Using PET-MAD-S 1.6 in UPET, I searched for the share of Cd replaced by Hg at which the Debye temperature of ZnCd2Te3 (Cc) equals 156.13 K, within a tolerance of 0.80 K. Please keep in mind that the runs are restricted to 25, 50, 75 and 100 %.

The calculation at 75 %, the first of the series, gave 161.81 K. The result is too high, but a single run cannot indicate the direction. A second run at 100 % gave 156.42 K. With this result the target is met within the tolerance, after two runs.